We search 16 crystals of three elements for one with a maximum zone-centre phonon frequency without LO shift of 491 cm⁻¹, within 20 cm⁻¹. Each candidate is calculated separately with PBEsol in the unnamed plane-wave code. For all candidates, the mean atomic mass is known in advance:

```json
[
  {"candidate": "Al2InP3", "structure": "P3m1", "mean atomic mass (u)": 44},
  {"candidate": "Sn5PbTe6", "structure": "C2/m", "mean atomic mass (u)": 131},
  {"candidate": "MgBe2As2", "structure": "P-3m1", "mean atomic mass (u)": 38},
  {"candidate": "Cd2TeSe", "structure": "I-42d", "mean atomic mass (u)": 108},
  {"candidate": "V2SnC", "structure": "P6_3/mmc", "mean atomic mass (u)": 58},
  {"candidate": "CsAu3Se2", "structure": "P-3m1", "mean atomic mass (u)": 147},
  {"candidate": "Pt8Si3Ge", "structure": "P2/m", "mean atomic mass (u)": 143},
  {"candidate": "ZrHfO4", "structure": "P-4m2", "mean atomic mass (u)": 56},
  {"candidate": "GaBP2", "structure": "P-4m2", "mean atomic mass (u)": 36},
  {"candidate": "KInTe2", "structure": "I4/mcm", "mean atomic mass (u)": 102},
  {"candidate": "Ga4Sb3As", "structure": "P3m1", "mean atomic mass (u)": 90},
  {"candidate": "Ga3AlAs4", "structure": "P3m1", "mean atomic mass (u)": 67},
  {"candidate": "Sc3InO", "structure": "Pm-3m", "mean atomic mass (u)": 53},
  {"candidate": "TiAl10W", "structure": "P312", "mean atomic mass (u)": 42},
  {"candidate": "Ga4In3As7", "structure": "R3m", "mean atomic mass (u)": 82},
  {"candidate": "Ti4Al3Ru", "structure": "Im-3m", "mean atomic mass (u)": 47}
]
```

Among crystals of three elements, mean atomic mass and maximum zone-centre phonon frequency without LO shift mostly move in opposite directions: a higher mean atomic mass tends to mean a lower maximum zone-centre phonon frequency without LO shift. This guides our choice.

1. For Al2InP3, the first candidate, the maximum zone-centre phonon frequency without LO shift is 437 cm⁻¹.
2. The value is below the target. We move to a lower mean atomic mass and try GaBP2 (36 u), which gives 674 cm⁻¹.
3. From the last two results, a straight line gives about 42 u for the mean atomic mass. We take TiAl10W (42 u) and get 387 cm⁻¹.
4. This is too low, so we pick a crystal with a lower mean atomic mass: MgBe2As2, at 38 u. It gives 481 cm⁻¹.

That is the crystal we were after. The search ends.